**The share of Cd replaced by Zn at which CdO (zinc blende) reaches a target longitudinal speed of sound**

We search for the share of Cd replaced by Zn that sets the longitudinal speed of sound of CdO (zinc blende) to 4.73 km/s within 0.06 km/s. Each run uses PBE in Quantum ESPRESSO. Calculations are available only at 0, 25, 50, 75 and 100 %.

We begin with 75 %, which gives 5.29 km/s.

The first value is too high. To learn which way to move, we run at 50 %. This gives 4.90 km/s.

The previous step helped but did not reach the target. We extend to 0 %, which gives 4.31 km/s.

A linear estimate places the target near 36 %. The closest available setting is 25 %. The run gives 4.59 km/s.

No available setting meets the target. The neighbouring settings 25 % and 50 % bracket 4.73 km/s, but both miss the tolerance. 25 % comes closest and gives 4.59 km/s. A straight line between the two results crosses the target near 36 %.